Of 10 point defects in crystals that contain barium, one was sought with a maximum gap near the Fermi level of 4.00 eV, within 0.10 eV. The maximum gap near the Fermi level was calculated candidate by candidate, using PBEsol in GPAW. The table below records the change in volume per atom of the candidates, taken from earlier calculations.

```
candidate	crystal structure	defect	change in volume (%)
Ba2PbO4	I4/mmm	12.5% Cl	16.16
BaAlBO3F2	P-62c	25% La	-1.65
BaZr2PbO6	Pmm2	8.33% F	1.33
Ba2SiO4	Pnma	N-doped, cell of 28 atoms	0.63
K3BaSe2Cl	P4/mmm	Te-doped, cell of 28 atoms	2.16
BaNa4S2I2	P4/mmm	12.5% Te	-0.49
Ba3CdF8	Pm	La-doped, cell of 24 atoms	-0.09
BaSrCa2Sn2	Pmn2_1	K-doped, cell of 24 atoms	1.35
BaCu2S2	I4/mmm	Rb-doped, cell of 25 atoms	0.55
Ba2BrClF2	P4mm	Se-doped, cell of 24 atoms	1.27
```

Previous results for point defects in crystals that contain barium had shown that the maximum gap near the Fermi level was mostly smaller where the change in volume per atom was larger. This was used to pick candidates.

1. First candidate: Se-doped Ba2BrClF2. Its maximum gap near the Fermi level came out as 3.53 eV.
2. Result too low. Moved to a smaller change in volume per atom with La-doped Ba3CdF8 (-0.09 %): 4.07 eV.

Its result lay within the tolerance, so this was the crystal looked for. The search ended after two runs.